Finding the pressure that gives ZrTaNb4N6 (C2/m) a chosen density

Which pressure gives ZrTaNb4N6 (C2/m) a density of 9.319 g/cm³, within 0.010 g/cm³? To find out, we calculate the density with r2SCAN in VASP 6.6.1 at several settings. Only the settings 0, 2.5, 5 and 7.5 GPa are open to calculation, and no values in between can be tried.

Our first calculation is made at 0 GPa. It gives 9.173 g/cm³.

So far the value is too low. Physics gives a clear hint here: pressure raises the density. Following that hint, we move to 5 GPa and obtain 9.321 g/cm³.

This meets the tolerance, and no further runs are needed.